The task is to find, among 12 crystals that contain oxygen, a crystal with a band gap of 1.68 eV, within 0.20 eV. Candidates are calculated one after another with AM05 in SIESTA. For each candidate, the formation energy has already been calculated. These values are collected in the following table.

```
candidate	structure	formation energy (eV/atom)
SrCuO2	P4/mmm	-1.85
ScInO3	R-3	-2.48
ZnBe3SO3	Pm	-1.85
Hf5As5O2	C2/m	-1.41
Mg4Al6SO12	I-43m	-2.77
In4SeSO4	P-6m2	-1.20
LaLuNb2O8	I-4	-3.25
Mg2TaAlO6	Fm-3m	-2.51
NaLiTaNbO6	R3	-2.62
KCaZrBiO6	F-43m	-2.20
GaInCu2O4	P-3m1	-1.19
Li2NbBiO6	R-3	-1.82
```

Since earlier results for crystals that contain oxygen show that a higher formation energy mostly comes with a smaller band gap, the candidates are chosen with this in mind.

Starting with Li2NbBiO6, the band gap is found to be 1.05 eV.

Since the value lies below the target, KCaZrBiO6 follows, with its lower formation energy of -2.20 eV/atom. It yields 1.05 eV.

The result falls short of the target. The next candidate therefore has a lower formation energy: Mg2TaAlO6 (-2.51 eV/atom), which gives 1.69 eV.

The result falls within the tolerance, and the search among the crystals stops here after three runs.